Which of 15 films that contain cobalt has a density of states near the Fermi level of 1.169 states/eV per atom, within 0.030 states/eV per atom? The density of states near the Fermi level is calculated with PBEsol in GPAW, one candidate at a time. Earlier calculations have given the mean nearest-neighbour distance for every candidate. These values are collected below.

| candidate | crystal structure | film | mean nearest-neighbour distance (Å) |
|---|---|---|---|
| Al2CoNi(001) | P2_1 | 13.7 Å | 2.3729 |
| V2MnCo(110) | P4/mmm | 6.1 Å | 2.3928 |
| CoNiSi3Ge(11-20) | R3m | 3.8 Å | 2.2979 |
| FeCoB2(010) | Pmc2_1 | 7.8 Å | 1.9117 |
| CoNi2(0001) | P-3m1 | 12.0 Å | 2.4331 |
| Co4CuPd(110) | – | 7 Å, Cu at the surface | 2.3694 |
| CoSn(10-10) | P6/mmm | 10.5 Å | 2.5385 |
| AlCoRh(11-20) | P3m1 | 6.7 Å | 2.4303 |
| Ga3Co(100) | P4_2/mnm | 12.4 Å | 2.3508 |
| Co3BP2(100) | – | 8 Å, B at the surface | 2.1049 |
| InFeCo2(110) | Heusler | 8.3 Å | 2.4354 |
| CoPtSiGe(100) | Pmn2_1 | 3.5 Å | 2.3127 |
| MnCdCoSi(110) | P4mm | 3.9 Å | 2.4442 |
| CoNiSi4(100) | P4/nmm | 3.8 Å | 2.2829 |
| HfGaCo(10-10) | P-62m | 6.0 Å | 2.4808 |

Earlier results for films that contain cobalt show that a larger mean nearest-neighbour distance mostly goes with a higher density of states near the Fermi level. This is used to guide the choice of candidates. The first crystal calculated is Co3BP2(100), with a density of states near the Fermi level of 0.622 states/eV per atom. The value falls short of the target. Next, CoNi2(0001) is chosen for its larger mean nearest-neighbour distance (2.4331 Å), and 1.274 states/eV per atom is obtained. A straight line through the last two results puts the target at a mean nearest-neighbour distance of about 2.3802 Å. Of the remaining candidates, Al2CoNi(001) comes nearest (2.3729 Å) and gives 0.705 states/eV per atom. By a straight line through the last two points, the target lies near a mean nearest-neighbour distance of 2.4220 Å. AlCoRh(11-20), with 2.4303 Å, comes closest and gives 1.088 states/eV per atom. On the basis of the results obtained and the rule by which the search was guided, the wanted crystal is expected to have a mean nearest-neighbour distance between 2.4303 Å and 2.4331 Å. No untried candidate falls within this range, and the search is therefore closed without a match. The closest result, 1.088 states/eV per atom, was obtained for AlCoRh(11-20).